### Biaxial strain in the (0001) plane as a handle on the density of Ba2LaIrO6 (R-3)

The question is at which biaxial strain in the (0001) plane the density of Ba2LaIrO6 (R-3) reaches 7.26 g/cm³, within 0.01 g/cm³. I answered it with PBE calculations in Quantum ESPRESSO. Runs are limited to -2.4, -1.2, 0, +1.2 and +2.4 %, and no other settings are available.

I started at 0 % and got 7.24 g/cm³. The value so far is too low. Since stretching a crystal usually lowers its density, the next setting to try is -2.4 %, which gave 7.31 g/cm³. A straight-line fit to the last two runs points to about -0.7 %. The nearest setting is -1.2 %, with a result of 7.29 g/cm³. No setting hits the target here. -1.2 % and 0 % are neighbours, and 7.26 g/cm³ lies between their results, but neither lands within the tolerance. The closest is 0 %, with 7.24 g/cm³. A straight line between the two results reaches 7.26 g/cm³ at about -0.5 %.

For reference, this table lists every run from above in the order they were done.

```
strain (%)	density (g/cm³)
0	7.24
-2.4	7.31
-1.2	7.29
```